**Tuning the volume per atom of AlCuAgPt (Pmmm) by biaxial strain in the (001) plane**

The question here is which biaxial strain in the (001) plane gives AlCuAgPt (Pmmm) a volume per atom of 14.313 Å³, within 0.020 Å³, and we settled it with PET-MAD-S 1.6 calculations in UPET 0.3.1. The available runs are restricted to -1, 0, +1 and +2 %, and intermediate settings were not computed.

Starting at 0 %, we obtain 14.433 Å³.

Given that stretching a crystal usually gives it more volume, a value that is too high points toward -1 %, and the run there gave 14.300 Å³.

The result falls within the tolerance, so no further runs are needed. In total the search took two runs.

Interpolated between the calculated points, the value would be exactly 14.313 Å³ at around -0.90 %.